Crystals with the antifluorite structure with a target bulk modulus: a computational search

The aim is to find, among 14 crystals with the antifluorite structure, a crystal whose bulk modulus equals 116.3 GPa to within 7.0 GPa. Candidates are evaluated successively by LDA calculations with VASP 6.6.1. The following table gives the volume per atom of the candidates, taken from previous calculations.

| candidate | volume per atom (Å³) |
|---|---|
| In2Cd | 25.36 |
| Cd2C | 15.69 |
| Mg2Pb | 25.64 |
| Li2Te | 21.56 |
| Pd2Si | 14.81 |
| K2Te | 41.72 |
| In2Au | 22.58 |
| Li2O | 7.61 |
| Mg2C | 12.88 |
| Na2Se | 24.41 |
| K2S | 31.11 |
| Zn2C | 10.94 |
| Mg2Ge | 20.88 |
| Be2C | 6.53 |

The choice of the next candidate is informed by earlier results for crystals with the antifluorite structure, in which the bulk modulus tends to be lower where the volume per atom is larger.

The initial candidate, Pd2Si, returns a bulk modulus of 194.8 GPa.

The result being too high, the search proceeds to Mg2Pb, whose volume per atom of 25.64 Å³ is larger. It returns 42.4 GPa.

A straight line through the last two results places the target at a volume per atom of about 20.39 Å³. Among the remaining candidates, Mg2Ge (20.88 Å³) comes closest and gives 56.5 GPa.

The result being too low, the search proceeds to Cd2C, whose volume per atom of 15.69 Å³ is smaller. It returns 112.0 GPa.

This identifies the crystal sought, and no further candidates need to be examined.